### Biaxial strain in the (0001) plane required for a target mean nearest-neighbour distance in Bi4TeSe3 (R-3m)

The aim is to find the biaxial strain in the (0001) plane at which Bi4TeSe3 (R-3m) has a mean nearest-neighbour distance of 3.0608 Å, to within 0.0010 Å. Calculations were performed with LDA using CP2K 2026.2. Calculations are available only at the following settings: -1, 0, +1 and +2 %.

At 0 %, the initial calculation yields 3.0400 Å.
As stretching a crystal usually moves its atoms apart, and the value obtained so far was too low, the search continued with +1 %. The result was 3.0501 Å.
From the last two points, a linear estimate puts the target at roughly +2.1 %. The nearest setting is +2 %, where the result is 3.0610 Å.
The result is close enough to 3.0608 Å, so no further runs are needed. The search took three runs.